Among 8 crystals of space group R3m that contain nitrogen, we looked for one with an effective electron mass of 0.331 mₑ, within 0.050 mₑ. The effective electron mass was calculated with PBE in VASP 6.6.1, candidate by candidate.

Each candidate had a band gap from previous calculations. These values are listed below.

```
candidate	band gap (eV)
Si4GeSnN8	2.114
Al2GaIn2N5	0.727
ScBN2	2.529
YSc2InN4	0.776
Mg4Si3SnN8	0.817
HfSi4GeN8	1.461
Ga4InN5	0.521
KNO3	2.969
```

For crystals of space group R3m that contain nitrogen, earlier data linked band gap and effective electron mass. A larger band gap mostly came with a larger effective electron mass. That guided which candidate we tried.

The first candidate was KNO3. Its effective electron mass came out as 2.600 mₑ. This was too high. We picked Al2GaIn2N5, with a smaller band gap of 0.727 eV. The result was 0.122 mₑ. A straight line through the last two results put the target at a band gap of about 0.916 eV. Of the crystals left, Mg4Si3SnN8 came nearest, with 0.817 eV. It gave 0.218 mₑ. Below the target. A crystal with a larger band gap was needed. We took Si4GeSnN8 (2.114 eV), which gave 0.301 mₑ. This was the one. It met the target of 0.331 mₑ, and the search ended after four runs.